CdS (zinc blende): setting the volume per atom through the choice of strain along [111] under uniaxial stress

To find the strain along [111] under uniaxial stress at which CdS (zinc blende) has a volume per atom of 25.14 Å³ (within 0.02 Å³), I ran a series of PBEsol calculations in VASP. No settings other than 0, +1.2, +2.4 and +3.6 % can be used for the runs.

At +2.4 %, the calculation gives 25.03 Å³. At this point the result is too low. It is known that stretching a crystal usually gives it more volume, so the search moves to +3.6 %. This gives 25.14 Å³. That is close enough to the target of 25.14 Å³, and the search concludes after two runs.